Out of 14 crystals that contain boron, we want the one with a formation energy of -1.00 eV/atom, give or take 0.05 eV/atom. Each candidate gets its own r2SCAN+rVV10 run in VASP 6.6.1. The table lists the mean atomic mass for each candidate. We have those numbers already.

```
candidate	structure	mean atomic mass (u)
AlBP2	P-3m1	24.93
InBSbN	P3m1	65.35
Ga3B5P2N6	P3m1	25.58
Ga2InBN4	P3m1	40.14
InBAsN	Amm2	53.64
ScBN2	P-62m	20.95
GaB5N6	P-62m	17.32
AlBSb2	P3m1	70.33
GaBP2	Aem2	35.62
AlB3N4	Imm2	14.43
ScB2N3	P-6m2	18.10
Al3B3Sb2N4	P3m1	34.41
ScBN2	P-3m1	20.95
GaBN2	Pmma	27.14
```

In crystals that contain boron, earlier results link the two. A higher mean atomic mass mostly means a higher formation energy. We let that steer the choice.

Let's begin with Ga2InBN4. We get -0.18 eV/atom.

Above target. Next is AlB3N4, whose mean atomic mass is lower, at 14.43 u. We get -1.02 eV/atom.

This crystal fits. The search ends here.